## Searching crystals of space group P1 for a given volume per atom

Using PBE in VASP 6.6.1, we calculate the volume per atom of 14 crystals of space group P1 one after the other until one reaches 11.4 Å³ within 1.0 Å³. Before any calculation, we have the mean atomic mass of every candidate, as follows.

```
candidate    mean atomic mass (u)
Mg5SnN2                        34
Be16H                           9
Ta10NbAl4W                    137
Cu2H3                          26
CsAg2                         116
Be2S3                          23
Al3InSb4                       85
In8Ag5Pb2Sb                   125
Ag                            108
Si3Bi2TeSe2                    98
SnPb3S4                       109
SiPb2C13                       37
Mg3ZnS4                        33
SiN2                           19
```

Earlier results for crystals of space group P1 show that those with a higher mean atomic mass mostly have a larger volume per atom. This guides the choice of candidates. A first calculation, for Cu2H3, returns 7.5 Å³. This result is too low, so we turn to a crystal with a higher mean atomic mass: SiPb2C13, whose mean atomic mass is 37 u. It gives 11.4 Å³. This crystal matches the target 11.4 Å³ and ends the search after two runs.